At which strain along [111] under uniaxial stress does the volume per atom of SiO2 (Fd-3m) reach 17.41 Å³, within 0.03 Å³? To answer this, we ran Vashishta calculations in LAMMPS. Keep in mind that results exist only at -2.4, -1.2, 0, +1.2 and +2.4 %.

Starting at 0 %, we get 17.25 Å³.

So far the result is too low. We know that stretching a crystal usually gives it more volume, so the search moves to +1.2 %. That run gives 17.39 Å³. It is within the tolerance, so the search is done after two runs.